At which biaxial strain in the (001) plane does the strain normal to the plane of SrTi2PbO6 (P4/mmm) come to 0.685 %, to within 0.100 %? This is answered here by MACE-MPA-0+D3(BJ) calculations using MACE 0.3.16. The available settings are restricted to -2, -1, +1 and +2 %.

Starting at +2 %, the calculation yields -1.314 %.

A value that is too low has been obtained up to this point. Given that a crystal that is stretched in a plane usually gets thinner across it, the next run is made at -1 %. The result is 0.730 %. Agreement with the target within the tolerance is reached, and the search is closed, two runs having been made.